# Which biaxial strain in the (0001) plane brings the in-plane stress of TiSnSe2S2 (P3m1) to a set value

Using rVV10 in the unnamed plane-wave code, we calculate the in-plane stress of TiSnSe2S2 (P3m1) at several values of the biaxial strain in the (0001) plane until it reaches 1.311 GPa, within 0.100 GPa. Here the available settings are -1, -0.5, +0.5 and +1 %, and results exist for no others.

The first run, at -0.5 %, gives -0.675 GPa.

The result up to now is too low. It is known that more stretching needs more tensile stress, so the setting should be changed in that sense, and we therefore try +0.5 %, obtaining 0.655 GPa.

On a straight line through the last two points, the target lies at about +0.99 %. The closest setting we can use is +1 %, and there the result is 1.280 GPa.

The result agrees with 1.311 GPa to within the tolerance, and no further runs are needed.

Each run mentioned above appears once in the table that follows, in the order it was done.

| strain (%) | in-plane stress (GPa) |
|---|---|
| -0.5 | -0.675 |
| 0.5 | 0.655 |
| 1 | 1.280 |